Screening crystals of space group Cm that contain tellurium for a target band gap

Goal: among 15 crystals of space group Cm that contain tellurium, find one with a band gap of 0.84 eV within 0.04 eV. The band gap is computed with PBEsol in VASP 6.6.1 for one candidate after another.

The candidates and their formation energies, taken from earlier calculations, are listed below.

```
candidate       formation energy (eV/atom)
MnZnTeSe                           -0.1844
In2Sb2Te5Se                        -0.2004
ZnHg5Te3Se3                        -0.2013
Cd6Te4SeS                          -0.4298
ScSbTe2Se                          -0.7173
MgZn4CdTe6                         -0.4466
AlCdAgTe3                          -0.3056
GaTlTeSe                           -0.2796
Al2GaCd3Bi3Te3                     -0.1404
Mg5TeSe2S2                         -1.2225
ZnCdTe2                            -0.3814
GeSnSb2Te3Se2                      -0.1634
ZnCd4Te5                           -0.3778
CdHg4Te4S                          -0.1819
MnHgTe2                            -0.0389
```

Earlier results for crystals of space group Cm that contain tellurium show that those with a higher formation energy mostly have a smaller band gap. This relation guides the choice among the candidates. First run: MgZn4CdTe6, giving 1.07 eV. Since the result is above the target, I picked a crystal with a higher formation energy: AlCdAgTe3, at -0.3056 eV/atom. It gives 0.45 eV. From the last two runs, a straight line reaches the target at a formation energy of about -0.3943 eV/atom. I took ZnCdTe2 (-0.3814 eV/atom), the nearest one left, and got 0.85 eV. That is within tolerance of the target, so this is the crystal the search was for.